**Finding the biaxial strain in the (100) plane at which WSiGe (I4mm) reaches a given Fermi velocity**

The task is to determine at which biaxial strain in the (100) plane the Fermi velocity of WSiGe (I4mm) comes to 4.841 ×10⁵ m/s within 0.010 ×10⁵ m/s. Each run is a vdW-DF2 calculation in SIESTA. The calculations were done on structures relaxed beforehand with a separate method, PBEsol. Runs are available only at 0, +0.75, +1.5 and +2.25 %, and no intermediate settings may be used.

The first run, at +2.25 %, gives 4.626 ×10⁵ m/s. The value from the first run, made at an extreme setting, is too low. Because no setting lies further out on that side, the search must turn toward the others, and the next run, with +0.75 %, gives 4.714 ×10⁵ m/s. That moved towards the target without reaching it, so the next run goes on to 0 % and yields 4.842 ×10⁵ m/s. The result lies within the tolerance, and the search for 4.841 ×10⁵ m/s is complete after three runs. To hit 4.841 ×10⁵ m/s exactly, interpolation between the runs suggests a setting of about +0.006 %.